I searched for the strain along [001] under uniaxial stress at which the transverse strain of ZrHf3N2 (Amm2) comes to 0.303 %, with a tolerance of 0.050 %, running PBEsol in VASP 6.6.1. For this I'm restricted to runs at -2.4, -1.2, +1.2 and +2.4 %.

My first run was at -2.4 %, which gives 0.553 %. So far the value is too high. We know that a crystal that is stretched in one direction usually shrinks across it, so the next setting I tried was -1.2 %. It gave 0.279 %. That falls inside the tolerance, and the search took two runs in total.